The task is to find the biaxial strain in the (001) plane at which K3SbO4 (P-43n) has a density of 3.14 g/cm³, to within 0.01 g/cm³. I use HSE06 in VASP for the runs. Calculations can be run at -4.5, -3, -1.5 and 0 %, but not at values in between or beyond these.

My first run is at -1.5 % and gives 3.07 g/cm³.

So far the result has been too low. Stretching a crystal usually lowers its density, which is why I chose -4.5 % for the next run. The result was 3.21 g/cm³.

A linear estimate from the last two runs puts the target near -3.0 %, so I run at -3 %, the closest setting available. It gives 3.14 g/cm³.

With that, the target is met and no further runs are needed.